The aim is to identify which of 15 crystals of space group Cm has a band gap of 3.845 eV, to within 0.100 eV. The band gap is calculated with PBEsol in CP2K, one candidate at a time. Values of the mean atomic mass, available beforehand for every candidate, are collected in the table below.

| candidate | mean atomic mass (u) |
|---|---|
| Bi3AsTe5Se | 142 |
| NaLaZrHfO6 | 53 |
| WSnO5 | 55 |
| Sc2AlGaO6 | 28 |
| GaIn5As6 | 91 |
| Lu2AlGaS5O | 62 |
| AlGaIn2S5O | 50 |
| Hf2CoPt3Si4 | 111 |
| LiCrSeS | 42 |
| Si5GeSn2C2 | 47 |
| Pt2Sn2SeS7 | 78 |
| TaW4Si7Ge3 | 89 |
| TaNb3Al8 | 56 |
| Sc2AlGaN4 | 30 |
| Ta3NbN4O4 | 63 |

For crystals of space group Cm, previous results suggest that the mean atomic mass and the band gap tend to move in opposite directions: those with a higher mean atomic mass mostly have a smaller band gap. This serves as a guide in the present search.

The first candidate is Si5GeSn2C2, with a band gap of 0.164 eV.

To raise the result, a candidate with a lower mean atomic mass is selected, namely Sc2AlGaO6 (28 u). It yields 3.749 eV.

With this result, the crystal sought has been found, the target of 3.845 eV having been met after two runs.